This brief searches 14 crystals of space group Cm for a volume per atom of 20.5 Å³ within 0.6 Å³. Candidates are calculated one by one with PBEsol in GPAW. Listed below is the mean atomic mass of each candidate, known beforehand.

```
candidate,mean atomic mass (u)
AlGa5As6,68.8
Al3In2Sb2As3,77.9
Cu2HgSiTe3S,96.3
Al3Ga5As8,64.3
Si8Ge6SnC,49.4
Zr4HfPd2WSi8,72.8
Al2InB3N6,23.8
Al4SbAs3,56.8
Ta2W4C5N,97.6
SiGe4C,55.1
Ge4TeSeS2,70.2
ZnCd4Se3S2,81.6
AlB2N3,15.1
Si3Sn6C,80.9
```

The choice is guided by earlier results for crystals of space group Cm: where the mean atomic mass is higher, the volume per atom is mostly larger too. A first calculation, for Si3Sn6C, gives 25.0 Å³. Too high, so the search moves to a lower mean atomic mass and takes Al3Ga5As8, with 64.3 u. The result is 23.0 Å³. By a linear estimate, the target corresponds to a mean atomic mass of about 43.5 u. Of the remaining candidates, Si8Ge6SnC is closest at 49.4 u. Its result is 20.4 Å³. The result is close enough to the target, and the search among crystals stops here.